Looking through films with (11-20) faces for a target surface energy

Which of 14 films with (11-20) faces has a surface energy of 0.989 J/m², within 0.100 J/m²? We calculate the surface energy with LDA in VASP, one candidate at a time. The mean nearest-neighbour distance of each candidate is known from earlier calculations and is listed below.

| candidate | crystal structure | film | mean nearest-neighbour distance (Å) |
|---|---|---|---|
| CoAg(11-20) | WC type | 6.6 Å | 2.4011 |
| ZrMoCN(11-20) | P3m1 | 6.0 Å | 2.0635 |
| Al6NiRu(11-20) | P-6m2 | 6.3 Å | 2.4285 |
| AlGa4P5(11-20) | R3m | 7.6 Å | 2.3143 |
| GaInAsN(11-20) | R3m | 7.1 Å | 2.1323 |
| SbAs(11-20) | R3m | 8.1 Å | 2.6731 |
| LiAsO3(11-20) | R-3 | 4.8 Å | 1.7534 |
| YAgSe2(11-20) | P3m1 | 6.2 Å | 2.5762 |
| BN(11-20) | wurtzite | 5.1 Å | 1.4536 |
| SnPbSb2(11-20) | R3m | 8.3 Å | 2.8863 |
| GaInBiAs(11-20) | P3m1 | 8.7 Å | 2.5312 |
| HfTiC2(11-20) | R-3m | 4.7 Å | 2.1379 |
| CaZn2Sb2(11-20) | P-3m1 | 6.6 Å | 2.7122 |
| Ga3SbAsP(11-20) | P3m1 | 6.0 Å | 2.4105 |

Earlier results for films with (11-20) faces show that those with a larger mean nearest-neighbour distance mostly have a lower surface energy. We use this to guide the choice of the next candidate.

1. We begin with BN(11-20). Its surface energy comes out as 2.757 J/m².
2. The value lies above the target. We therefore choose a crystal with a larger mean nearest-neighbour distance, namely ZrMoCN(11-20) (2.0635 Å), which gives 3.014 J/m².
3. The result for ZrMoCN(11-20) went the wrong way, despite the rule of thumb. The mean nearest-neighbour distance alone does not settle the question, so we keep searching. Since the result is above the target, we look for a larger mean nearest-neighbour distance. CaZn2Sb2(11-20), at 2.7122 Å, gives 0.664 J/m².
4. Drawing a straight line through the previous two points, the target should be near a mean nearest-neighbour distance of 2.6225 Å. The nearest remaining candidate is YAgSe2(11-20), at 2.5762 Å, which gives 0.700 J/m².
5. The value falls short of the target, so we go to a smaller mean nearest-neighbour distance. For GaInBiAs(11-20) (mean nearest-neighbour distance 2.5312 Å), the result is 0.460 J/m².
6. Against the rule of thumb, GaInBiAs(11-20) took us further from the target. The mean nearest-neighbour distance is clearly not the only factor, so the search continues. Since the result is below the target, we look for a smaller mean nearest-neighbour distance. AlGa4P5(11-20), at 2.3143 Å, gives 1.006 J/m².

The search ends here, as this crystal matches what we were looking for.